Here the question is which crystal among 15 crystals that contain vanadium reaches a formation energy of -0.28 eV/atom, within 0.06 eV/atom. We calculate the formation energy candidate by candidate with PBEsol in Quantum ESPRESSO. Earlier calculations already give the mean nearest-neighbour distance for each candidate, as listed in the following table.

```
candidate            mean nearest-neighbour distance (Å)
TiV2W (Heusler)                                     2.65
TiVN2 (P4/mmm)                                      2.07
VAl3 (I4/mmm)                                       2.64
VMnSb2 (P-3m1)                                      2.67
Nb4VN5 (P-6m2)                                      2.18
ZrVC (R3m)                                          2.11
Ba2TiVO6 (P4/mmm)                                   2.12
ZrTi2VSi2Ge2 (Pmmm)                                 2.58
ZrTiV2Si8 (C222)                                    2.51
V2Ge2Te5 (P-3m1)                                    2.79
V2FeSi (Heusler)                                    2.51
ZrVCN (P3m1)                                        2.15
NbV4Si3 (I4/mcm)                                    2.44
ZrTiV2Si4 (Pmmm)                                    2.52
VAlC2 (P6_3mc)                                      1.90
```

Earlier results for crystals that contain vanadium show that those with a larger mean nearest-neighbour distance mostly have a higher formation energy, and we use this to guide the choice of candidates. Our first choice is VMnSb2. Its formation energy is 0.01 eV/atom. Because the value is above the target, we look for a smaller mean nearest-neighbour distance and take ZrTi2VSi2Ge2 (2.58 Å). Its result is -0.48 eV/atom. From the last two results, a linear estimate gives a mean nearest-neighbour distance of roughly 2.62 Å. Among the candidates left, VAl3 is nearest with 2.64 Å. The result is -0.29 eV/atom. This matches the target of -0.28 eV/atom, so the search stops after three runs.